**AlGaInN3 (P3m1): setting the density by strain along [0001] under uniaxial stress**

This section looks for the strain along [0001] under uniaxial stress that brings the density of AlGaInN3 (P3m1) to 5.708 g/cm³ within 0.008 g/cm³. Each run is a PBEsol calculation in VASP. You can pick from -2.4, -1.2, 0, +1.2 and +2.4 %, and no other settings are possible for the runs.

We start at 0 % and get 5.665 g/cm³. The result so far is too low. Since stretching a crystal usually lowers its density, the next run uses −2.4 %, which gives 5.739 g/cm³.

A linear estimate from the last two runs points to about −1.4 %. We take −1.2 %, the closest available setting, and get 5.702 g/cm³. That falls within the tolerance, so the search is finished.